Which of 12 crystals of three elements has a mean nearest-neighbour distance of 2.8458 Å, within 0.0400 Å? To answer this, we calculate the mean nearest-neighbour distance with r2SCAN in VASP, one candidate at a time.

We start from the mean atomic mass, which is known for all candidates. It is listed here:

```
candidate  structure  mean atomic mass (u)
Y3GaP4         Pm-3m                 57.54
Pb2SeS            Cm                131.36
Y3Al4N7         C2/m                 33.76
Re3MoO12        Pmmm                 52.91
TiPtSi          Pnma                 90.34
ScTaO4           P-1                 48.32
HfFeGe         P-62m                102.32
Si5SnC6           Cm                 27.60
YScO3         I4/mcm                 36.37
Sn2AsP           R3m                 85.83
ZrPb2O4       I4/mmm                 81.37
Cs2GeF6        Fm-3m                 50.27
```

The choice is guided by earlier results for crystals of three elements. In these, a higher mean atomic mass mostly comes with a larger mean nearest-neighbour distance.

1. For the first candidate, YScO3, the mean nearest-neighbour distance is 2.1040 Å.
2. Below the target: a higher mean atomic mass is needed, and HfFeGe, at 102.32 u, gives 2.5243 Å.
3. As the value falls short of the target, a crystal with a higher mean atomic mass is chosen next. This is Pb2SeS, at 131.36 u, and the result is 2.8670 Å.

This matches the target within the tolerance, so this crystal is the one we were looking for.